Out of 9 crystals that contain calcium, the goal is one with a bulk modulus of 49 GPa, within 2 GPa. Candidates are calculated one after another with MACE-MPA-0 in MACE.

Previous calculations have already provided the mean nearest-neighbour distance of all candidates, as shown here:

| candidate | structure | mean nearest-neighbour distance (Å) |
|---|---|---|
| Ca2LiIn | Heusler | 3.36 |
| CaLa2CdAg4 | P4/mmm | 3.21 |
| CaTi2SnO6 | P4/mmm | 2.11 |
| Ca6AuSiN2 | Fm-3m | 2.62 |
| Ca4CdO5 | Immm | 2.40 |
| CaMgS2 | R-3m | 2.70 |
| CaZnAl8Co2 | Cmmm | 2.50 |
| Ca5CdO6 | Cm | 2.30 |
| CaIn2C2 | P2/m | 2.29 |

Earlier results for crystals that contain calcium show that those with a larger mean nearest-neighbour distance mostly have a lower bulk modulus. That is a useful guide when choosing the next candidate.

1. Starting with CaZnAl8Co2, the result is 79 GPa.
2. That is too high, so the next candidate should have a larger mean nearest-neighbour distance: CaMgS2, with 2.70 Å. It gives 66 GPa.
3. Too high. A larger mean nearest-neighbour distance should help, so CaLa2CdAg4 is next, with a mean nearest-neighbour distance of 3.21 Å, and it gives 48 GPa.

So this crystal is the one, found after three runs.